# Searching crystals that contain tin for a given formation energy

Among 12 crystals that contain tin, I looked for one with a formation energy of −0.81 eV/atom to within 0.09 eV/atom, running MACE-MPA-0 in MACE on one candidate after the other.

For each candidate, the mean nearest-neighbour distance from earlier calculations is as follows.

| candidate | structure | mean nearest-neighbour distance (Å) |
|---|---|---|
| InCu6Sn | P4/mmm | 2.731 |
| HfSnSe2S2 | P1 | 2.611 |
| Nb2SnPb3O9 | P4/mmm | 2.223 |
| InAu6Sn | P-6m2 | 2.921 |
| SiGeSn2O8 | P3m1 | 1.766 |
| Cu4SnP10 | R3m | 2.247 |
| CuAg2Sn | P3m1 | 2.771 |
| Si2GeSnO8 | C2 | 1.674 |
| Sn7C | Cm | 2.540 |
| Si4GeSn2CO16 | C2 | 1.618 |
| Y4Pt4Ge3Sn | P-43m | 2.799 |
| ZnSnBi2O6 | R3 | 2.107 |

The choice follows a trend seen in earlier results for crystals that contain tin: those with a larger mean nearest-neighbour distance mostly have a higher formation energy as well.

1. The search begins with InAu6Sn, which gives −0.09 eV/atom.
2. The result is above the target, so I moved to a crystal with a smaller mean nearest-neighbour distance, namely HfSnSe2S2 at 2.611 Å. It gives −0.76 eV/atom.

That matches the target within the tolerance, so the search stops with this crystal.